The aim of this numerical experiment is to find the biaxial strain in the (0001) plane at which the density of NiBiO3 (R3c) reaches 9.48 g/cm³, within 0.01 g/cm³, using PBEsol calculations in VASP. Runs are available at -1, -0.5, 0, +0.5 and +1 % and at no other setting.

The search opens with a run at -1 %, which gives 9.53 g/cm³. As the current result is too high and stretching a crystal usually lowers its density, the search continues on the side this indicates, with 0 %. That run gives 9.44 g/cm³. A straight line through the last two runs reaches the target at about -0.44 %. The nearest available setting is -0.5 %, and there the calculation gives 9.49 g/cm³. This lies within the tolerance around the target of 9.48 g/cm³, so the search ends here after three runs.